**Determination of the share of Pb replaced by Zn at which PbS (rock salt) attains a target lattice parameter a**

For PbS (rock salt), the share of Pb replaced by Zn giving a lattice parameter a of 5.76 Å, with a tolerance of 0.04 Å, was searched for. The calculations were carried out at the PBEsol level using SIESTA. Only the settings 0, 25, 50, 75 and 100 % can be used for the runs.

Initially, 50 % was used, and 5.57 Å was obtained.

The first value lies below the target. To establish which way to proceed, a second run was carried out at 0 %. The result was 5.94 Å.

A straight line through the last two runs reaches the target at about 24 %. The nearest available setting, 25 %, was used next and gave 5.77 Å.

This lies within the tolerance, and the search is ended.